Here we look for a pressure that brings the lattice parameter b of N2O (Pnma) to 5.665 Å. The tolerance is 0.050 Å. The runs use HSE06+D3 in VASP 6.6.1. The calculations can be done at 0, 1, 2 and 4 GPa. No other settings are available.

We start at 0 GPa. The result is 5.776 Å. The last value was too high. Since pressure usually shortens the lattice parameters, the right move is toward 2 GPa. The result there is 5.367 Å. From the last two runs, a linear estimate puts the target at about 0.5 GPa. We take 1 GPa, the closest available. It gives 5.519 Å. Neither 0 GPa nor 1 GPa gives a result within the tolerance. These two settings sit next to each other, and 5.665 Å lies between what they give. So there is no setting left to try. The nearest result comes from 0 GPa: 5.776 Å. Joining the two results with a straight line gives about 0.4 GPa for the target.